We vary the pressure for ZrPb3O5 (I4/mcm). The goal is a band gap of 1.30 eV, within 0.01 eV. The calculations use PBEsol in VASP 6.6.1. The calculations can be done only at 0, 1.5, 3 and 6 GPa.

A first run at 0 GPa gives 1.53 eV. The first run sits at one end of the available settings. Its value is too high. Settings on one side remain to be tried. Next comes 1.5 GPa, with a result of 1.45 eV. Draw a straight line through the last two results. It meets the target near 4.3 GPa. The closest setting we can use is 3 GPa, which gives 1.39 eV. A linear estimate from the last two runs points to about 5.2 GPa. We take the nearest setting, 6 GPa. The result is 1.30 eV. This value is close enough to the target. No further runs are needed.